The question is which of 9 rubidium-doped crystals reaches a change in volume per atom of -0.519 % within 0.090 %. Calculations with PBE in Quantum ESPRESSO 7.5 address one candidate at a time. Distance to the site's neighbours from earlier calculations, by candidate:

```
candidate,crystal structure,defect,mean distance to neighbours (Å)
CsCdF3,cubic perovskite,"Rb-doped, cell of 40 atoms",3.185
CsLiSO4,P6_3,"Rb-doped, cell of 28 atoms",3.158
Cs,hcp,"Rb-doped, cell of 36 atoms",5.447
CsK3Cl4,C2/m,"Rb-doped, cell of 32 atoms",3.321
KBiF6,Ia-3,"Rb-doped, cell of 32 atoms",2.848
KNaTiF6,F-43m,"Rb-doped, cell of 36 atoms",3.028
KAu5,P6/mmm,"Rb-doped, cell of 36 atoms",3.597
BaTiO3,R3m,"Rb-doped, −1.6% biaxial strain in the (0001) plane, cell of 35 atoms",2.888
K2PtF6,P-3m1,"Rb-doped, cell of 54 atoms",3.007
```

Among rubidium-doped crystals, a larger distance to the site's neighbours mostly goes with a smaller change in volume per atom, according to earlier results. The search uses this. Starting with Rb-doped KAu5, the calculation gives 0.484 %. Above target. Rb-doped Cs, whose distance to the site's neighbours is larger at 5.447 Å, gives -0.526 %. This is the crystal that was sought. The search ends.